The maximum zone-centre phonon frequency without LO shift is to be calculated with PET-OMAD-S in UPET, one crystal at a time, until one of 12 crystals that contain phosphorus is found with a value of 1032.6 cm⁻¹, within 30.0 cm⁻¹. The following values of mean nearest-neighbour distance come from earlier calculations on the candidates.

| candidate | structure | mean nearest-neighbour distance (Å) |
|---|---|---|
| Ga3In2P5 | Imm2 | 2.389 |
| GaBPN | P3m1 | 1.772 |
| AlBPN | P3m1 | 1.768 |
| MgSiAsP | I2_12_12_1 | 2.355 |
| Si2P2O | Cmc2_1 | 1.888 |
| Ga2In3As4P | Imm2 | 2.527 |
| AlSb3As3P | Pm | 2.616 |
| Ta2SbPS2 | Cm | 2.484 |
| LuPO4 | I4_1/amd | 1.672 |
| CaAuP | half-Heusler | 2.752 |
| In6As5P | P3m1 | 2.613 |
| Sb2AsP | P-4m2 | 2.681 |

Among crystals that contain phosphorus, a larger mean nearest-neighbour distance has mostly gone together with a lower maximum zone-centre phonon frequency without LO shift in earlier results. The search uses this as a guide. Candidate 1 is Si2P2O, giving 879.6 cm⁻¹. Since the value is too low, the next crystal should have a smaller mean nearest-neighbour distance. The choice is LuPO4, at 1.672 Å, and it yields 1014.6 cm⁻¹. With this the search is complete. This crystal meets the target of 1032.6 cm⁻¹ within the tolerance.